# A search over biaxial strain in the (0001) plane for a given minimum direct gap in GaN (wurtzite)

We want to find the biaxial strain in the (0001) plane at which GaN (wurtzite) has a minimum direct gap of 2.980 eV, within 0.020 eV. The runs are done with GLLB-SC, using GPAW 26.7.0. The structures used here were not relaxed with the same method. They had been relaxed earlier with PBEsol. It is worth stating the constraint explicitly: the only settings available for runs are -1.6, -0.8, 0, +0.8 and +1.6 %.

We begin at 0 % and obtain 3.227 eV.

The result lies above the target, and one run alone does not tell us the direction. At +1.6 % we get 2.967 eV.

That meets the tolerance, and we can stop after two runs.